### Selecting from crystals of space group R-3m that contain cobalt by density of states near the Fermi level

This brief records a search among 13 crystals of space group R-3m that contain cobalt for a density of states near the Fermi level of 0.547 states/eV per atom (tolerance 0.030 states/eV per atom). Each candidate is calculated in turn with SIESTA at the LDA level. The crystal structures had been relaxed beforehand with PBEsol.

The table below gives the known mean atomic mass for every candidate.

| candidate | mean atomic mass (u) |
|---|---|
| CoAg | 83 |
| CoRuSi4 | 45 |
| Al3Co | 35 |
| Co2PF | 42 |
| Co2Cu3 | 62 |
| Fe3Co | 57 |
| Co3Ru4 | 83 |
| Co3Pd | 71 |
| MnCoS2 | 44 |
| CoCuW4 | 143 |
| Co3Cu4 | 62 |
| CoPd | 83 |
| Fe2CoNi2 | 58 |

In earlier results for crystals of space group R-3m that contain cobalt, the mean atomic mass and the density of states near the Fermi level mostly rise together, so that a higher mean atomic mass tends to accompany a higher density of states near the Fermi level. This informs the choice of candidate.

The search starts with MnCoS2, and the result is 0.787 states/eV per atom. Being too high, the last result points to a lower mean atomic mass. Al3Co, with 35 u, is calculated next and gives 0.547 states/eV per atom. With this result inside the tolerance, the crystal is identified and the search stops.